# Screening films that contain titanium by ionisation energy

The question is which of 13 films that contain titanium reaches an ionisation energy of 7.810 eV, within 0.080 eV. I compute the candidates one by one with LDA in CP2K. For each candidate, the mean nearest-neighbour distance is available from earlier calculations:

| candidate | crystal structure | film | mean nearest-neighbour distance (Å) |
|---|---|---|---|
| Ti2SO3(101) | – | 10 Å, S at the surface | 1.887 |
| Ti3Sn3Te2S10(110) | – | 8 Å, Te at the surface | 2.399 |
| KLaTi2O6(100) | I-42m | 8.2 Å | 1.980 |
| Ti2C(001) | Fd-3m | 4.3 Å | 2.061 |
| TiSiO4(100) | Cmmm | 15.6 Å | 1.779 |
| TiO2(001) | Pbcn | 4.9 Å | 1.792 |
| Ti3SO5(001) | – | 14 Å, S at the surface | 1.863 |
| Ti3SeO5(001) | – | 14 Å, Se at the surface | 1.876 |
| ZrTiO4(001) | P2/c | 7.7 Å | 1.917 |
| Ti3Sn3Se2S10(110) | – | 8 Å, Se at the surface | 2.383 |
| TiSnS4(110) | – | 8 Å, S at the surface | 2.364 |
| TiSnO4(010) | Cmmm | 13.3 Å | 1.938 |
| Ti2SeO3(001) | – | 9 Å, Se at the surface | 1.905 |

In earlier results for films that contain titanium, the ionisation energy mostly falls as the mean nearest-neighbour distance rises, so a larger mean nearest-neighbour distance points to a lower ionisation energy. I picked candidates on that basis.

The first candidate is KLaTi2O6(100), with an ionisation energy of 6.502 eV. To bring the value up, I pick TiSiO4(100), with a smaller mean nearest-neighbour distance (1.779 Å), and get 7.819 eV. So this crystal is the one I was looking for, found after two runs.